### Finding the strain along [100] under uniaxial stress that gives Sr4In2PN (Amm2) a target transverse strain

At which strain along [100] under uniaxial stress does the transverse strain of Sr4In2PN (Amm2) reach −0.61 %, within 0.07 %? We answer this with a series of PET-OMAD-S calculations in UPET 0.3.1. Runs were possible at -2, -1, +1 and +2 % and at no other settings, which limits the question to these points.

The search opens with a run at −1 %, which gives 0.34 %. The value so far was too high. Because a crystal that is stretched in one direction usually shrinks across it, the next run used +1 %, which gave −0.31 %. A straight line through the last two runs reaches the target at about +1.9 %. The nearest available setting is +2 %, which gives −0.61 %. The result falls within the tolerance, which ends the search after three runs.

Each run described in this section appears in the table below, arranged in the order in which it was made.

| strain (%) | transverse strain (%) |
|---|---|
| −1 | 0.34 |
| 1 | −0.31 |
| 2 | −0.61 |